For Ge (diamond), the minimum direct gap depends on the thickness of a hydrogen-capped film with (001) faces. The aim is to find the setting that gives 1.63 eV within a tolerance of 0.05 eV, and r2SCAN calculations in GPAW 26.7.0 are used for this. It is assumed that runs are possible at 4.3, 5.7, 7.1 and 8.5 Å and at no other settings.

First, the calculation is carried out at 7.1 Å. The result is 1.89 eV. As the result lies too high and one run gives no direction, a second calculation is carried out at 4.3 Å. It yields 2.60 eV. The result moved away from the target. A run is therefore made on the other side, at 8.5 Å, and 1.60 eV is obtained. The result agrees with the target within the tolerance, so the search is stopped after three runs.

The table below lists the runs described above, in the order in which they were performed.

| thickness (Å) | minimum direct gap (eV) |
|---|---|
| 7.1 | 1.89 |
| 4.3 | 2.60 |
| 8.5 | 1.60 |